# Looking through films that contain sulfur for the required ionisation energy

Among 12 films that contain sulfur, I am looking for one with an ionisation energy of 6.27 eV, within 0.06 eV. I calculate the ionisation energy one candidate at a time with HSEsol in VASP. All structures were relaxed beforehand with PBE, and I kept them fixed for the calculations reported here.

Earlier calculations already provide the band gap of each candidate. I list these values here.

| candidate | crystal structure | film | band gap (eV) |
|---|---|---|---|
| Hg2SeS(11-20) | P3m1 | 8.7 Å | 1.565 |
| AlCuS2(110) | I-42d | 7.6 Å | 2.922 |
| In2TeS(100) | Pmn2_1 | 8.5 Å | 1.819 |
| PbSnS2(11-20) | R-3m | 4.2 Å | 2.080 |
| Mg2SeS(11-20) | P3m1 | 10.3 Å | 3.820 |
| Cu6Ag2SO3(0001) | – | 12 Å, S at the surface | 2.143 |
| SnPb2SeS2(11-20) | P3m1 | 6.4 Å | 0.895 |
| ZnCd2S3(100) | I-4m2 | 8.1 Å | 2.720 |
| Zn2SeS(10-10) | P6_3mc | 6.8 Å | 2.607 |
| AuPS4(100) | I-4 | 9.8 Å | 1.378 |
| CdS(110) | zinc blende | 8.3 Å | 2.563 |
| CuBiSCl2(100) | Cmcm | 8.0 Å | 1.971 |

To choose the next candidate, I relied on earlier results for films that contain sulfur: in these, a larger band gap mostly comes with a higher ionisation energy.

The first calculation, for Mg2SeS(11-20), gives 6.94 eV. Since the result is too high, I moved to AlCuS2(110), whose band gap is smaller at 2.922 eV. The result is 6.48 eV. From a linear estimate over the last two runs, the band gap should be about 2.512 eV. The closest remaining candidate is CdS(110) at 2.563 eV, which gives 6.71 eV. Against the rule of thumb, CdS(110) took the result further from the target. The band gap is clearly not the only factor, and the search goes on. Since the result is too high, I moved to PbSnS2(11-20), whose band gap is smaller at 2.080 eV. The result is 5.27 eV. Since the result is too low, I moved to Cu6Ag2SO3(0001), whose band gap is larger at 2.143 eV. The result is 6.26 eV. I therefore ended the search here, since this is the crystal I set out to find.